A search among carbon-doped crystals for a prescribed substitution energy

Which of 9 carbon-doped crystals has a substitution energy of 3.288 eV, within 0.080 eV? The candidates are calculated one by one with PBEsol in VASP. Values of the change in volume per atom, known from earlier calculations, are tabulated below for all candidates.

```
candidate  crystal structure                     defect  change in volume (%)
LiAgOs2O6                R32  C-doped, cell of 40 atoms                  0.90
YSc7N8                  P2/m  C-doped, cell of 32 atoms                  0.78
HfTi3N2                 Amm2  C-doped, cell of 24 atoms                  0.74
Mg2SiGeN4               P2_1  C-doped, cell of 32 atoms                  1.07
Ga2AsP                   R3m  C-doped, cell of 32 atoms                 -3.85
Si3N4                  I-43d  C-doped, cell of 28 atoms                  1.20
ZrTiN                 Pmn2_1  C-doped, cell of 24 atoms                  0.71
YGa4InN6                P3m1  C-doped, cell of 36 atoms                  0.38
TaNb2N3                P-6m2  C-doped, cell of 24 atoms                  0.35
```

For carbon-doped crystals, earlier results indicate that the substitution energy is mostly higher where the change in volume per atom is larger. The choice of the next candidate follows this.

The search begins with C-doped Ga2AsP, which gives 2.376 eV. With the value too low, C-doped YGa4InN6 is chosen next for its larger change in volume per atom of 0.38 %. Its result is 3.260 eV. This crystal is the one looked for, and no further candidates need to be examined.